You wanted to know what biaxial strain in the (11-20) plane brings the volume per atom of TiMo3 (R-3m) to 15.89 Å³, give or take 0.02 Å³. I ran SevenNet-0 calculations in SevenNet 0.13.0 to find out. The set-up only allows runs at -3, -1.5, 0, +1.5 and +3 %, so I can't check any intermediate values.

Starting at 0 %, I obtained 15.98 Å³. So far the value had come out too high. As stretching a crystal usually gives it more volume, the sensible next step was −1.5 %, and that run gave 15.89 Å³. That falls within the tolerance, so no further runs were needed.